The target is a Fermi velocity of 3.62 ×10⁵ m/s for CoPd (WC type), with an accepted deviation of 0.01 ×10⁵ m/s. The required strain along [0001] under uniaxial stress is found from a series of r2SCAN calculations in VASP. The available settings are limited to -1.5, -0.75, 0, +0.75 and +1.5 %, and no runs are possible at other values.

The search is started at 0 %, where 3.66 ×10⁵ m/s is found. As the value exceeds the target and the direction of change is not yet known, a further run at −0.75 % is carried out. It yields 3.68 ×10⁵ m/s. A straight line through the last two runs reaches the target at about +1.50 %. The nearest available setting, +1.5 %, is used next and gives 3.62 ×10⁵ m/s. This result is accepted as within the tolerance, and the search is concluded.